Using MACE-MPA-0+D3(BJ) in MACE, candidates from 16 crystals of three elements are calculated one after another until one has a formation energy of -1.5757 eV/atom, within 0.1000 eV/atom.

For each candidate, the volume per atom from earlier calculations is as follows.

\begin{tabular}{lrr}
\hline
candidate & structure & volume per atom (Å³) \\
\hline
ZrPtS4 & P2/m & 20.289 \\
ScInO3 & R32 & 12.414 \\
TiSi3O8 & P3m1 & 18.825 \\
InPO4 & I4\_1/amd & 11.206 \\
Li2GeS3 & Cmc2\_1 & 19.719 \\
La2Se2O & Pnma & 24.141 \\
TaAgN2 & R-3m & 13.492 \\
Hf3TiSe8 & P-4m2 & 22.334 \\
LuAl3O6 & R3 & 9.553 \\
HfTiO4 & P2\_1 & 10.568 \\
SiGe3S8 & I-42m & 21.678 \\
Sc3GaN4 & Cmmm & 10.777 \\
Ce2SnO6 & P-3m1 & 12.637 \\
Al2SbP & P3m1 & 24.147 \\
Bi2SeO2 & I4/mmm & 18.471 \\
B6P5N & P31m & 10.838 \\
\hline
\end{tabular}

Earlier results for crystals of three elements show that those with a larger volume per atom mostly have a higher formation energy. This guides the choice here.

B6P5N is run first and yields -0.3660 eV/atom. That is too high, so a crystal with a smaller volume per atom is next: LuAl3O6, at 9.553 Å³. It gives -3.3575 eV/atom. The last two results, on a straight line, call for a volume per atom near 10.318 Å³. HfTiO4 comes closest with 10.568 Å³ and gives -3.4711 eV/atom. The result for HfTiO4 moved away from the target, against the rule of thumb. Volume per atom is not all that counts. The search goes on. To bring the value up, Sc3GaN4 follows, whose volume per atom of 10.777 Å³ is larger. Result: -1.6134 eV/atom. This crystal is the one looked for, found after four runs.